To find the biaxial strain in the (110) plane for which the mean nearest-neighbour distance of HfSiO4 (I4_1/amd) is 1.7081 Å (within 0.0008 Å), I ran a series of LDA calculations in VASP 6.6.1. Only -2, -1, 0, +1 and +2 % can be used as settings.

At 0 %, the first calculation yields 1.7002 Å. I found the value to be too low. As stretching a crystal usually moves its atoms apart, the next setting to try was +1 %, and it gave 1.7044 Å. Drawing a straight line through the two most recent results puts the target at roughly +1.9 %. The nearest setting I can use is +2 %. It gives 1.7086 Å. That is close enough to the target of 1.7081 Å, and no further runs were needed.